# On locating a prescribed electron affinity among films with (010) faces

One of 15 films with (010) faces with an electron affinity of 2.29 eV, within a tolerance of 0.20 eV, is sought. The candidates are calculated in turn with HSE06@PBE, using GPAW. Prior to these calculations, the structures had been relaxed with PBEsol. Earlier calculations provide the band gap for every candidate. These values are collected in the following table.

```
candidate       crystal structure                     film  band gap (eV)
NaLiAl2O4(010)               C2/m                    4.3 Å           4.06
AlGaInSb3(010)               Imm2                    8.9 Å           1.14
Li4SiGeO6(010)                 Cm                    4.7 Å           5.76
Ga2AsN(010)                    Cm                   16.0 Å           1.79
AlGa2N3(010)                 Imm2                   18.9 Å           3.48
Nb2O5(010)                   Pmmn                    6.4 Å           3.71
ZnCdSnO4(010)                   –  10 Å, Zn at the surface           2.46
GaHO2(010)                   Pnma                    6.0 Å           4.73
MgZn2CdO4(010)                 Cm                    5.0 Å           3.12
ZrHfSO3(010)                    –   10 Å, S at the surface           3.70
RbTlTe(010)                  Pnma                   10.2 Å           1.83
Pt2GeCO2(010)                  Pc                   10.8 Å           0.94
YTlBr4(010)                  Cmmm                   15.7 Å           4.01
AlGaInAs3(010)               Imm2                    6.2 Å           0.77
LiLa2TaO6(010)             P2_1/c                   11.5 Å           5.16
```

In earlier results for films with (010) faces, the electron affinity mostly falls as the band gap rises, a larger band gap going with a smaller electron affinity. This trend guides the selection.

A value of 3.78 eV results for Ga2AsN(010), the first candidate. This result is too high, so a crystal with a larger band gap is taken next: ZrHfSO3(010), with a band gap of 3.70 eV. It gives 3.96 eV. The calculation for ZrHfSO3(010) leads away from the target, contrary to the rule of thumb. Other factors besides the band gap must be involved, and the search is resumed. Since the value exceeds the target, a candidate with a larger band gap is chosen, namely Li4SiGeO6(010) (5.76 eV). The calculation yields 1.47 eV. If the last two results are joined by a straight line, the target corresponds to a band gap of about 5.08 eV. Among the remaining crystals, LiLa2TaO6(010), at 5.16 eV, lies nearest. It yields 1.54 eV. This result is too low, so a crystal with a smaller band gap is taken next: NaLiAl2O4(010), with a band gap of 4.06 eV. It gives 2.20 eV. The target of 2.29 eV is met within the tolerance, and the search among the crystals ends here.